## Determination of the biaxial strain in the (0001) plane that sets the mean nearest-neighbour distance of Ga3In3WO12 (R3)

This search looks for the biaxial strain in the (0001) plane that gives Ga3In3WO12 (R3) a mean nearest-neighbour distance of 1.9514 Å, allowing 0.0010 Å. All runs are done in VASP with PBE. The settings at which a run can be performed are -2, -1, 0, +1 and +2 %, and no intermediate values are available.

The first run, at +1 %, gives 1.9742 Å. −1 % is chosen next because the value so far is too high and stretching a crystal usually moves its atoms apart. It gives 1.9623 Å. A straight line through the two latest results gives about −2.8 %. The nearest setting that can be used is −2 %. It gives 1.9508 Å. This meets the target of 1.9514 Å within the tolerance, and the search is complete after three runs.